## A search over the biaxial strain in the (10-10) plane for a desired volume per atom in NaFeN (P6_3mc)

This section seeks the biaxial strain in the (10-10) plane for which NaFeN (P6_3mc) attains a volume per atom of 12.62 Å³, allowing a deviation of 0.02 Å³. The volume per atom is calculated with PET-OMat-S+D3(BJ) using UPET. Runs were possible at -1, -0.5, 0, +0.5 and +1 % only, and the discussion below is confined to these settings.

Beginning at 0 %, the first run returns 12.54 Å³.

At +0.5 %, the calculation gives 12.62 Å³. This setting was selected because the preceding value was too low and because stretching a crystal usually gives it more volume. The result agrees with the target of 12.62 Å³ to within the tolerance, so no further runs are required.